Task: find the biaxial strain in the (001) plane at which Nb8As3P5 (Cm) has a density of 6.778 g/cm³ (tolerance 0.010 g/cm³). Method: PET-OMat-S, in UPET. Runs can be made only at 0, +1, +2 and +3 %.

First run, at 0 %: 6.937 g/cm³.

Result so far: too high. Known relation: stretching a crystal usually lowers its density. Next setting accordingly: +1 %. Value: 6.857 g/cm³.

The linear estimate is about +2.0 %, and the nearest setting available is +2 %. It gives 6.781 g/cm³.

The result lies within the tolerance around the target 6.778 g/cm³. The search stops after three runs.